The aim here is to find the biaxial strain in the (001) plane at which TaVO5 (Pnma) has a volume per atom of 16.19 Å³, within 0.03 Å³. The volume per atom was calculated with PBEsol in VASP 6.6.1. Runs could be performed only at -3.6, -2.4, -1.2 and 0 %.

A first run at 0 % gives 16.52 Å³. Our value is too high. We know that stretching a crystal usually gives it more volume, so the next setting to try is −1.2 %, and it yields 16.36 Å³. The linear estimate based on the last two runs is about −2.5 %. At −2.4 %, the nearest setting available, the result is 16.19 Å³. This is within the tolerance of the target, and the search ends here.